Finding the strain along [010] under uniaxial stress that gives Al2In2P3N (Pmm2) the maximum zone-centre phonon frequency without LO shift we want

Here we're looking for the strain along [010] under uniaxial stress that gives Al2In2P3N (Pmm2) a maximum zone-centre phonon frequency without LO shift of 646.35 cm⁻¹, within 1.00 cm⁻¹. The calculations are done with PBEsol in the unnamed code. The runs are limited to -3, -1.5, 0, +1.5 and +3 %, with nothing in between.

At 0 %, the result is 640.85 cm⁻¹. We're under the target. To see which way things go, we try -3 %, and that gives 651.18 cm⁻¹. From a straight line through the last two runs, the target should be around -1.6 %. We run at -1.5 %, the nearest available setting, and get 646.27 cm⁻¹. That's within the tolerance of the target, so we can stop here.